A search among crystals of space group P-43m for a given volume per atom

To identify which of 14 crystals of space group P-43m has a volume per atom of 29.6 Å³, within 2.0 Å³, candidates are calculated singly with PBE in VASP 6.6.1.

The table below gives the known mean atomic mass of each candidate.

| candidate | mean atomic mass (u) |
|---|---|
| Al3BSb4 | 72.3 |
| MgZn3Te4 | 91.4 |
| AlO4 | 18.2 |
| HoS4 | 58.6 |
| Si4N3 | 22.1 |
| Sc4Ta | 72.2 |
| AuRuCl4 | 73.3 |
| AsSe4 | 78.2 |
| BaPt4I | 174.1 |
| Li4NbBeP3 | 24.7 |
| Sr4Er | 103.5 |
| Ba4Ru | 130.1 |
| Ta4N | 147.6 |
| RuMoB4 | 40.0 |

Earlier results for crystals of space group P-43m show that a higher mean atomic mass mostly comes with a larger volume per atom. This trend guides the choice of candidates.

The first candidate is Sr4Er, with a calculated volume per atom of 56.7 Å³. This is above the target, so the next candidate has a lower mean atomic mass: AlO4, with a mean atomic mass of 18.2 u. It gives 12.6 Å³. From a straight line through the last two results, the target corresponds to a mean atomic mass of about 51.1 u. The nearest candidate left is HoS4, with 58.6 u. It gives 22.7 Å³. Linear estimation from the last two results places the target near a mean atomic mass of 86.2 u. The closest remaining candidate is MgZn3Te4, at 91.4 u, which gives 30.8 Å³. The search ends here, since this crystal meets the target within the tolerance.